Calculations with HSE06@PBE in GPAW 26.7.0 are used to find the strain along [0001] under uniaxial stress that brings the minimum direct gap of BeHgS2 (R3m) to 1.798 eV, within 0.020 eV. The geometries used here had been relaxed with PBEsol. Calculations are available only at the following settings: 0, +1.2, +2.4 and +3.6 %.

A first run is made at 0 %. It gives 1.874 eV. Because the first setting lay at the limit of the range and the value came out too high, only one side is left to search. The run at +2.4 % gives 1.617 eV. A linear estimate from the last two runs points to about +0.7 %. The closest setting available is +1.2 %, which gives 1.752 eV. The search ends without a setting that meets the target. The settings 0 % and +1.2 % are adjacent, and their results enclose 1.798 eV, yet both lie outside the tolerance. Of the two, +1.2 % comes closest with 1.752 eV. Interpolating linearly gives about +0.7 %.